For ZnGeN2 (Pna2_1), the band gap depends on thickness of a film with (100) faces. Which value gives 1.089 eV, within 0.005 eV? LDA calculations in Quantum ESPRESSO decide. For this search, the available settings are 5.4, 8.1, 10.8 and 13.5 Å. Values in between cannot be calculated.

The first run, at 5.4 Å, gives 1.536 eV. Because the first run sat at the end of the range and came out too high, only one side can be searched. 10.8 Å is tried next. It yields 1.099 eV. Still short of the target. Going further, to 13.5 Å, gives 1.087 eV. It meets the tolerance. In total the search took three runs.